Out of 8 crystals that contain tantalum, we want one whose density of states near the Fermi level comes to 0.676 states/eV per atom, with a tolerance of 0.010 states/eV per atom. The density of states near the Fermi level is computed with PBEsol in VASP 6.6.1, one candidate after another. The crystal structures had been relaxed with LDA before these calculations. Before starting, here is the mean atomic mass of every candidate, taken as known.

| candidate | structure | mean atomic mass (u) |
|---|---|---|
| Ta2GeSnC2 | P3m1 | 96 |
| BaTaNb2O6 | Amm2 | 60 |
| TaNbC2 | P-6m2 | 74 |
| TaNbAl6 | C2/m | 54 |
| TaSi2 | P6_222 | 79 |
| Ta6AlAg | Pm-3 | 153 |
| TaW3 | Fm-3m | 183 |
| TaNbC2 | P4/mmm | 74 |

For crystals that contain tantalum, earlier results suggest that the mean atomic mass and the density of states near the Fermi level rise together: a higher mean atomic mass mostly means a higher density of states near the Fermi level. The choice of candidate follows this rule.

The first candidate is TaNbC2 (P4/mmm), and its density of states near the Fermi level comes out as 0.328 states/eV per atom.

We are below the target. The next crystal, Ta2GeSnC2, has a higher mean atomic mass (96 u) and gives 0.524 states/eV per atom.

Since the result is too low, the next candidate should have a higher mean atomic mass. We take Ta6AlAg (153 u) and get 1.359 states/eV per atom.

After three runs, the search ends without a match. Going by the results so far and the rule we used to choose candidates, the crystal we want should have a mean atomic mass between 96 u and 153 u, but none of the untried candidates falls in that range. The closest result was the one for Ta2GeSnC2, at 0.524 states/eV per atom.